Which of these 8 crystals that contain sodium has a formation energy of −3.144 eV/atom, within 0.090 eV/atom? We calculate the formation energy one candidate at a time with r2SCAN in the unnamed plane-wave code. We already have the mean nearest-neighbour distance for all candidates from earlier calculations. Here they are.

```
candidate           mean nearest-neighbour distance (Å)
Na3Bi (Fm-3m)                                    3.2934
NaNbO3 (R3c)                                     1.9870
NaBF4 (Cmcm)                                     1.5479
CsNa3S2 (C2/m)                                   2.8506
Na3InSe2 (Pmmm)                                  2.7745
NaLiSe2 (P6_3/mmc)                               2.6808
NaLiI6O16 (P-4)                                  1.8705
Na2SeO4 (Fddd)                                   1.8411
```

We can use what is known for crystals that contain sodium. In earlier results, those with a larger mean nearest-neighbour distance mostly had a higher formation energy, so that is how we pick.

1. The first calculation, for NaNbO3, gives a formation energy of −2.742 eV/atom.
2. Above the target, so a smaller mean nearest-neighbour distance is next: Na2SeO4 with 1.8411 Å. Result: −1.489 eV/atom.
3. Against the rule of thumb, Na2SeO4 landed further from the target. The mean nearest-neighbour distance clearly is not the whole story, so we keep going. Since that is too high, we choose NaBF4, with a smaller mean nearest-neighbour distance of 1.5479 Å, and obtain −3.178 eV/atom.

This is the crystal we were after, found after three runs.